For MgO (rock salt), we look for the thickness of a film with (110) faces that brings the mean nearest-neighbour distance to 2.071 Å, to within 0.004 Å, using r2SCAN calculations in the unnamed plane-wave code. For this, the options are 6, 10.4, 14.9 and 19.3 Å, with nothing outside that list.

Run one is at 6 Å and comes out at 1.992 Å.

Run one used an extreme setting, and its value was too low. That leaves settings on one side only, and 10.4 Å comes next, giving 2.045 Å.

Right direction, but still short of the target. The next run is further along, at 19.3 Å, and gives 2.068 Å.

Close enough to 2.071 Å, so no further runs are needed.